**A target band gap among crystals of two elements**

Using VASP at the r2SCAN+D3(BJ) level, we looked for a crystal among 12 crystals of two elements whose band gap is 1.8 eV, within 0.2 eV, one calculation at a time. Before the calculations, the structures were relaxed using PBE.

The candidates with their known mean atomic mass:

```
candidate   structure  mean atomic mass (u)
SnO2              I-4                  50.2
LuH2         fluorite                  59.0
Ba2S3          I4_1md                  74.2
SnSe2          P6_222                  92.2
InSb         wurtzite                 118.3
SiO2           rutile                  20.0
Li3As          P6/mmm                  23.9
InCu             R-3m                  89.2
Lu2O3           P-3m1                  79.6
MgTe         wurtzite                  76.0
AgSn3      Cu3Au type                 116.0
Ge3N4           Fd-3m                  39.1
```

Among earlier results for crystals of two elements, those with a higher mean atomic mass mostly have a smaller band gap, which guides the choice here. The search starts with SnO2, giving 2.7 eV. Too high. A higher mean atomic mass should help, so Ba2S3 (74.2 u) comes next, giving 1.9 eV. This crystal matches the target of 1.8 eV, and the search stops.